For 13 crystals of space group P-6m2 that contain nickel I look for an elastic constant C11 of 153 GPa, allowing 5 GPa. The elastic constant C11 is calculated in LAMMPS with EAM, one candidate after another. I list the volume per atom of each candidate as found in earlier calculations.

| candidate | volume per atom (Å³) |
|---|---|
| Fe9Ni | 11.8 |
| Co2NiPd | 12.2 |
| NiCu6Pt | 11.7 |
| Co6NiPt | 11.4 |
| FeNi9 | 11.0 |
| Ni3Pd | 12.1 |
| Ni5Pd | 11.8 |
| FeCo2Ni | 11.1 |
| Ni2Cu3Ag3 | 14.9 |
| Co3Ni2Cu3 | 12.6 |
| Fe2CoNi | 11.3 |
| FeNi2 | 11.2 |
| TaNi6W | 11.8 |

For crystals of space group P-6m2 that contain nickel, earlier results show that a lower elastic constant C11 mostly comes with a larger volume per atom. This guides my choice among the candidates. I start with TaNi6W and obtain 199 GPa. That is too high, so I turn to a crystal with a larger volume per atom: Co3Ni2Cu3, whose volume per atom is 12.6 Å³. It gives 148 GPa. This crystal meets the target of 153 GPa, so the search ends here.